Finding the biaxial strain in the (0001) plane that gives Ni2AsP (P-6m2) a chosen volume per atom

The target is a volume per atom of 13.18 Å³ for Ni2AsP (P-6m2), within 0.02 Å³, and the variable to adjust is the biaxial strain in the (0001) plane. Each run was a calculation with PBEsol in GPAW. In practice, runs were possible at the following settings and no others: 0, +1, +2 and +3 %.

The first run, at +3 %, gives 13.49 Å³. It is known that stretching a crystal usually gives it more volume. As the result up to this point was too high, this pointed towards +1 %, which gave 13.18 Å³. The result is within the tolerance of the target, so the search finished after two runs.